Target maximum zone-centre phonon frequency without LO shift of ZnCr2O4 (spinel) and the corresponding biaxial strain in the (001) plane

The question is at which biaxial strain in the (001) plane the maximum zone-centre phonon frequency without LO shift of ZnCr2O4 (spinel) comes to 588.50 cm⁻¹, within 2.00 cm⁻¹. It was answered by calculations with MACE-MPA-0 using MACE. Only the values -2.4, -1.2, 0, +1.2 and +2.4 % can be sampled in the calculations.

A first run was made at 0 % and gave 609.83 cm⁻¹. The result exceeds the target. Since one run cannot indicate the direction, a further run was made at +2.4 %, which yielded 588.96 cm⁻¹. With this, the target was reached to within the tolerance after two runs in total.